Task: find the biaxial strain in the (100) plane at which the density of Na6BiSbO8 (P2) reaches 4.772 g/cm³, within 0.020 g/cm³. Calculations with SevenNet-0 in SevenNet answer this. The available settings are -4.5, -3, -1.5 and 0 %, and nothing in between can be run.

A first calculation at 0 % returns 4.682 g/cm³. The value so far is too low. Since stretching a crystal usually lowers its density, the next setting is −1.5 %. It gives 4.785 g/cm³. That is within the tolerance of the target, so the search ends. By interpolation between runs, about −1.31 % would give exactly 4.772 g/cm³.